Calculations with r2SCAN in GPAW are used to find the share of Te replaced by Se at which the mean nearest-neighbour distance of Ga2TeS (single layer) equals 2.426 Å to within 0.003 Å. Within this work, runs are possible at 0, 33.3, 66.7 and 100 % and at no other settings.

Starting at 33.3 %, the calculation gives 2.447 Å.

The value is too high. Which way to move is not yet known from one run, so 100 % is tried next and gives 2.405 Å.

A straight line through the last two runs reaches the target at about 67 %. The nearest available setting is 66.7 %, and it gives 2.426 Å.

Since this result is close enough to the target of 2.426 Å, the search ends.